Using PBEsol in VASP 6.6.1, we calculate the effective electron mass of one candidate at a time, looking among 13 crystals that contain niobium for one that gives 0.99 mₑ within 0.06 mₑ. From earlier calculations, we already know the minimum direct gap of each candidate. They are listed here.

| candidate | structure | minimum direct gap (eV) |
|---|---|---|
| KBaNbPbO6 | F-43m | 1.463 |
| Na2NbSbO6 | P4/mmm | 1.828 |
| Li4ScNbN4 | P2/m | 0.990 |
| NbVAg2O6 | Fm-3m | 0.350 |
| Y2TaNbO8 | Immm | 2.430 |
| TaNb2PO10 | P4mm | 0.456 |
| YNbSiGeO8 | I-4m2 | 3.148 |
| NbRhGe | half-Heusler | 0.982 |
| LaYNb2O8 | C2 | 3.720 |
| AgNbO3 | R-3 | 2.252 |
| Li3NbS4 | P-43m | 3.073 |
| KNbO2 | P6_3/mmc | 1.503 |
| NbFeP | half-Heusler | 1.281 |

When we look at earlier results for crystals that contain niobium, a larger minimum direct gap tends to go with a larger effective electron mass. That gives us a sensible way to choose.

First up is NbVAg2O6, for which we obtain 0.27 mₑ. The result is below the target. Following the rule of thumb, we move to a larger minimum direct gap and choose KBaNbPbO6 (1.463 eV), which gives 0.28 mₑ. Too low. The next candidate should have a larger minimum direct gap, so we take Y2TaNbO8, at 2.430 eV, and get 0.97 mₑ. This lies within the tolerance, so the search ends with this crystal.